To find which of 13 crystals of 5 elements has an effective electron mass of 0.57 mₑ within 0.03 mₑ, candidates are calculated singly with PBE in Quantum ESPRESSO 7.5.

For each candidate, the band gap is known from earlier calculations:

```
candidate,structure,band gap (eV)
Na2AlInSi4O12,C2,4.23
YSc2Al2GaN6,C2,1.22
BaSrZrTiO6,Pmmm,2.28
BaTiAlBO6,R3,3.86
Ba2Hf4SnPbO12,Pmm2,3.27
BaSrZrTiO6,Pm,2.34
KCdCO3F,P-6m2,1.81
Zn3Al2GaTl3O12,Cm,0.68
Ba2SrZrSn2O9,P3m1,2.48
YSc2AlIn2N6,Cm,1.67
Sc4Al2GaInO12,R3,3.73
Li2ZnSiGeO6,P2,3.47
SrLi8MgB4O12,P2/m,4.59
```

Earlier results for crystals of 5 elements show that those with a larger band gap mostly have a larger effective electron mass. This trend guided the choice of candidates.

The search starts with Na2AlInSi4O12, which gives 0.45 mₑ. The target lies above this value, so SrLi8MgB4O12, at a larger band gap of 4.59 eV, is calculated next: 0.58 mₑ. The crystal matches the target of 0.57 mₑ. The search ends after two runs.